Calculations with PBEsol in Quantum ESPRESSO 7.5 are used to find the share of Ge replaced by Si at which the density of TiCo6Ge6 (P6/mmm) is 7.838 g/cm³, within 0.100 g/cm³. Calculations can be carried out only at 0, 33.3, 50, 83.3 and 100 %.

A first calculation at 100 % gives 6.399 g/cm³.

The search began at an extreme of the available settings. The value obtained there was too low, which leaves only settings on one side. Of these, 83.3 % is taken next and gives 6.786 g/cm³.

A straight line through the last two runs reaches the target at about 38 %. The nearest available setting, 33.3 %, gives 7.903 g/cm³.

With 7.903 g/cm³ at 33.3 %, the target of 7.838 g/cm³ is met, after three runs.

The runs described above are listed below in the order in which they were performed.

```
share replaced (%)	density (g/cm³)
100	6.399
83.3	6.786
33.3	7.903
```